**Finding a crystal with a chosen mean nearest-neighbour distance among crystals that contain molybdenum**

Which of 15 crystals that contain molybdenum has a mean nearest-neighbour distance of 1.9428 Å, within 0.0300 Å? We calculate the mean nearest-neighbour distance one candidate at a time with LAK in VASP.

The mean atomic mass is already known for every candidate and is listed in the table below.

| candidate | structure | mean atomic mass (u) |
|---|---|---|
| TaW6Mo | R-3m | 172 |
| MoSiC2 | P-4m2 | 37 |
| CdMoSiO6 | P312 | 37 |
| Mo2C | P-31m | 68 |
| W3Mo | Fm-3m | 162 |
| VMo2N3 | R32 | 47 |
| WMo3 | Fm-3m | 118 |
| MoP | WC type | 63 |
| TaCo2Mo | Cmmm | 99 |
| ZrMoN2 | P6_3/mmc | 54 |
| Ta2NbMo3 | P4/mmm | 124 |
| CrAlMo | I4mm | 58 |
| Ta2Mo2Si7Ge | P4mm | 69 |
| V3MoN4 | P-6m2 | 38 |
| TaMoCN | R3m | 76 |

Since earlier results for crystals that contain molybdenum show a higher mean atomic mass mostly accompanying a larger mean nearest-neighbour distance, the search among them relied on this tendency.

For the first candidate, MoP, the calculation gives 2.4726 Å.

To bring the result down, we choose a crystal with a lower mean atomic mass, MoSiC2 at 37 u, which gives 1.9480 Å.

The search thus ends with this crystal as the one that was sought.